I look for a Fermi velocity of 10.56 ×10⁵ m/s, within 0.30 ×10⁵ m/s, among 9 crystals of space group I4/mmm. The calculations are done with PBE in ABINIT 10.8.3, one crystal at a time. The crystal structures had been relaxed beforehand with a different method, PBEsol.

The table below lists the mean atomic mass of each candidate, which is already known.

| candidate | mean atomic mass (u) |
|---|---|
| Hf2Cu | 140.18 |
| CdAg2 | 109.38 |
| Hf2Ag | 154.95 |
| Pt2Si | 139.41 |
| TiGa3 | 64.26 |
| Hf2Au | 184.65 |
| Si2Sn | 58.29 |
| Hf2Cd | 156.46 |
| Cu | 63.55 |

Within crystals of space group I4/mmm, earlier results point to a trend: the mean atomic mass and the Fermi velocity mostly move in opposite directions. I choose the next candidate with this in mind.

The first candidate is TiGa3. It gives 5.55 ×10⁵ m/s. Since the value lies below the target, I choose a crystal with a lower mean atomic mass. This is Si2Sn (58.29 u), which gives 12.46 ×10⁵ m/s. Since the value lies above the target, I choose a crystal with a higher mean atomic mass. This is Cu (63.55 u), which gives 10.64 ×10⁵ m/s. The result lies within the tolerance of the target, which makes this the crystal I wanted.